### Tuning the volume per atom of KAl2TlF8 (Cmmm) by biaxial strain in the (001) plane

The question is at which biaxial strain in the (001) plane the volume per atom of KAl2TlF8 (Cmmm) reaches 14.652 Å³, within 0.030 Å³. We answer it with PET-OMat-S calculations in UPET 0.3.1. For this question, the choice is limited to -1, 0, +1 and +2 %, since those are the only settings at which runs are possible.

The first run, at +1 %, gives 14.423 Å³. The current value is too low, and stretching a crystal usually gives it more volume. This points to +2 % as the next setting. The run gives 14.650 Å³. That meets the target within the tolerance, which ends the search after two runs.